The share of Si replaced by Sn is varied until the calculated band gap of ZrSi3O8 (Fmm2) comes within 0.100 eV of 2.975 eV. All runs use PBE in GPAW. Results may be obtained at 0, 33.3, 66.7 and 100 %, but not at intermediate or other settings.

The initial run is made at 100 % and gives 2.583 eV. The value from the first run was too low, and that run already used an extreme setting. So the search can only go one way. 33.3 % comes next and gives 3.468 eV. A straight line through the last two runs reaches the target at about 70 %. The nearest available setting, 66.7 %, gives 2.985 eV. This satisfies the tolerance. In total the search comprised three runs.

A complete list of the runs, in the order in which they were made, is given in the table below.

```json
[
  {"share replaced (%)": 100, "band gap (eV)": 2.583},
  {"share replaced (%)": 33.3, "band gap (eV)": 3.468},
  {"share replaced (%)": 66.7, "band gap (eV)": 2.985}
]
```